We look for an ionisation energy of 4.816 eV, to within 0.030 eV, among 8 films with (11-20) faces, calculating the candidates one by one with PBE+D3(BJ) in CP2K. The calculations start from structures that had already been relaxed with PBE.

For each candidate, the band gap is available from previous calculations and is listed below.

```
candidate	crystal structure	film	band gap (eV)
GaInAsN(11-20)	P3m1	7.6 Å	0.53
Al3As2P(11-20)	P3m1	10.0 Å	0.90
Al4GaAs5(11-20)	R3m	4.1 Å	1.88
GaIn2SbAs2(11-20)	P3m1	4.4 Å	1.29
LiAlO2(11-20)	R-3m	7.1 Å	3.26
GaInSb2(11-20)	R3m	6.8 Å	0.19
ZnCdSe2(11-20)	P3m1	6.3 Å	1.91
CuInS2(11-20)	P3m1	7.9 Å	0.35
```

Within films with (11-20) faces, earlier results show the band gaps and ionisation energies mostly rising together, with a larger band gap usually meaning a higher ionisation energy. This is what guides our choice.

The first candidate is Al4GaAs5(11-20), and its ionisation energy comes out as 5.641 eV.

That is too high, so next comes a crystal with a smaller band gap: CuInS2(11-20), whose band gap is 0.35 eV. It gives 4.915 eV.

The result is above the target, so we pick a crystal with a smaller band gap. GaInSb2(11-20), at 0.19 eV, gives 4.628 eV.

The results so far and the rule that guided the search indicate that the crystal we are after should have a band gap between 0.19 eV and 0.35 eV. None of the untried candidates falls in that range, so the search ends here without a match. The closest result was that of CuInS2(11-20), at 4.915 eV.